This section seeks the biaxial strain in the (11-20) plane at which Hf3TaNb2C6 (P-3m1) attains a volume per atom of 11.95 Å³, to within 0.04 Å³, using PET-MAD-S 1.6 as implemented in UPET. Calculations are available only at -2.4, -1.2, 0, +1.2 and +2.4 %, so the answer can be given only in terms of these settings.

The first setting tried is 0 %, which gives 11.74 Å³. It is established that stretching a crystal usually gives it more volume. As the value found up to this point is too low, the search continued at +2.4 %, where the calculation gave 12.15 Å³.

Drawing a straight line through the two most recent runs places the target at roughly +1.2 %, so the next run is made at the nearest available setting, +1.2 %, and gives 11.94 Å³. The result is thus within the tolerance, which concludes the search after three runs.